Candidates among crystals of space group R3m with a prescribed density

We sought, among 12 crystals of space group R3m, one with a density of 4.764 g/cm³, within 0.100 g/cm³. The density was calculated for one candidate at a time, using PBE in GPAW 26.7.0. The table below lists the known mean atomic mass of each candidate.

```
candidate  mean atomic mass (u)
SnPbO2                     89.5
LiInSe2                    69.9
PbTiO3                     60.6
Zn4Te3Se                   90.4
LiGaAsI                    69.6
AlInBiP                    95.4
MgCdSeS                    61.9
SiGe2C                     46.3
Y2HgP2Br2                  85.7
ZnIn3Pt2                  133.3
Ga2PN                      46.1
Al2TeC                     48.4
```

For crystals of space group R3m, earlier results indicate that the density is mostly higher where the mean atomic mass is higher. This served as a guide in the search.

The first candidate, MgCdSeS, gives a density of 3.913 g/cm³.

Next, LiInSe2 was chosen for its higher mean atomic mass of 69.9 u, since the previous value was too low. It yields 4.297 g/cm³.

Assuming a linear relation between the last two points, the target corresponds to a mean atomic mass of roughly 79.6 u. Among the candidates left, Y2HgP2Br2 is closest at 85.7 u, and it yields 4.696 g/cm³.

Since its value matches the target of 4.764 g/cm³ within the tolerance, this crystal is the one that was looked for.